## Worked example: searching crystals that contain selenium for a given band gap

The task is to find, among 10 crystals that contain selenium, a crystal whose band gap is 1.178 eV within 0.100 eV. Each candidate is computed in turn with HSE06 in the unnamed code. The candidates, with their known mean atomic mass, are:

| candidate | structure | mean atomic mass (u) |
|---|---|---|
| MgAg2SiSe4 | I-42m | 73 |
| ZnCd4Te4Se | R3m | 110 |
| CdGeSe2 | P4/mmm | 86 |
| GaCuSeS | Cc | 61 |
| La2SeNF | C2/m | 78 |
| ZnCd2HgSe4 | Cm | 101 |
| Mg3CdSe4 | P-43m | 63 |
| Pt4GeSe5 | R-3m | 125 |
| ZnSe | zinc blende | 72 |
| In4Cu4Te3SeS4 | P1 | 81 |

Earlier results for crystals that contain selenium show that those with a higher mean atomic mass mostly have a smaller band gap. This guides the choice of the next candidate.

For La2SeNF, the first candidate, the result is 3.015 eV.

To bring the value down, ZnCd4Te4Se is calculated (mean atomic mass 110 u, higher): 1.258 eV.

This is the crystal we were looking for, so the search ends.